Which of 11 crystals that contain phosphorus reaches a density of 3.332 g/cm³ within 0.100 g/cm³? We answer this by calculating each candidate in turn with PBE in the unnamed plane-wave code.

The known mean atomic mass of all candidates appears in the table below.

```json
[
  {"candidate": "CaMgV2P4", "structure": "P4/mmm", "mean atomic mass (u)": 36},
  {"candidate": "ZnPbSbP", "structure": "I2_12_12_1", "mean atomic mass (u)": 106},
  {"candidate": "Li3PSe2S2", "structure": "P-42_1m", "mean atomic mass (u)": 34},
  {"candidate": "Ga3InAsPN2", "structure": "Cm", "mean atomic mass (u)": 57},
  {"candidate": "Ga7As6P", "structure": "R3m", "mean atomic mass (u)": 69},
  {"candidate": "Ga7Sb3P4", "structure": "R3", "mean atomic mass (u)": 70},
  {"candidate": "In5As2P3", "structure": "R3m", "mean atomic mass (u)": 82},
  {"candidate": "CsPH2O4", "structure": "P2_1/m", "mean atomic mass (u)": 29},
  {"candidate": "GaInP2", "structure": "Cm", "mean atomic mass (u)": 62},
  {"candidate": "ScP", "structure": "rock salt", "mean atomic mass (u)": 38},
  {"candidate": "VP2O7", "structure": "P2_1", "mean atomic mass (u)": 22}
]
```

Among crystals that contain phosphorus, a higher mean atomic mass mostly goes with a higher density, according to earlier results. The search uses this to pick the next candidate.

The search starts with GaInP2 and yields 4.351 g/cm³. Too high. The next candidate, ScP, has a lower mean atomic mass (38 u) and yields 3.364 g/cm³. With this result the search finds its crystal and stops after two runs.